Here the question is at which strain along [001] under uniaxial stress the volume per atom of NbH2 (fluorite) comes to 7.69 Å³ (within 0.01 Å³). Calculations with PBEsol in SIESTA provide the answer. Runs are available at -2.4, -1.2, 0, +1.2 and +2.4 % and at no other settings.

Our first calculation was done at -2.4 %. It yields 7.64 Å³. The value so far is too low. Since stretching a crystal usually gives it more volume, the next run moved to -1.2 %, which gave 7.66 Å³. We are closer now but not there yet, so we went on to 0 % and found 7.69 Å³. This meets the target of 7.69 Å³ within the tolerance, which concludes the search.